Picking a crystal from crystals that contain lithium to match a set refractive index

I want to find, among 15 crystals that contain lithium, one with a refractive index of 1.95 within 0.04. Each candidate is calculated separately with PBE in VASP. Earlier calculations give the minimum direct gap of each candidate, as listed below.

\begin{tabular}{lr}
\hline
candidate & minimum direct gap (eV) \\
\hline
Li2HfF6 (P-31m) & 7.592 \\
LiNO3 (R-3c) & 3.358 \\
LiYSeO (P3m1) & 1.836 \\
Li8S3O (Pm-3m) & 3.034 \\
Li2ZrTeO6 (R3) & 3.168 \\
KLiTa2O6 (Cmmm) & 2.291 \\
LiScN2O7 (C2) & 2.281 \\
KLi2PS4 (I-42m) & 2.474 \\
LiAgF2 (P6\_3/mmc) & 2.025 \\
Li2SnN2 (P-3m1) & 2.025 \\
LiBr (wurtzite) & 4.920 \\
LiMgAs (half-Heusler) & 1.622 \\
LiYSO (P3m1) & 2.625 \\
LiNb2HO6 (R3) & 3.260 \\
SrLi3ScTe4 (P-43m) & 2.023 \\
\hline
\end{tabular}

Earlier results for crystals that contain lithium show that those with a larger minimum direct gap mostly have a lower refractive index. I use this to choose the next candidate.

I begin with LiYSeO and get a refractive index of 2.23. The value is too high, so the next candidate is Li8S3O, with a larger minimum direct gap of 3.034 eV. It yields 1.95. This crystal meets the requirement, and the search ends.